The biaxial strain in the (11-20) plane at which BaSrO2 (R-3m) reaches a given band gap

Goal: the biaxial strain in the (11-20) plane where BaSrO2 (R-3m)'s band gap comes to 2.19 eV, within 0.02 eV. Calculations are done with PBEsol in FLEUR MaX-R8.1. Runs are possible only at -3.6, -2.4, -1.2 and 0 %.

At 0 %, the first run gives 2.52 eV. The first value was too high, and it came from an end setting. Only one direction is open. The next run uses -2.4 % and gives 2.33 eV. The last two runs give a straight line. It reaches the target at about -4.2 %. We run at -3.6 %, the nearest setting, and get 2.20 eV. That is close enough. The search took three runs.

The table below lists all runs in the order in which they were made.

```
strain (%)  band gap (eV)
0                    2.52
-2.4                 2.33
-3.6                 2.20
```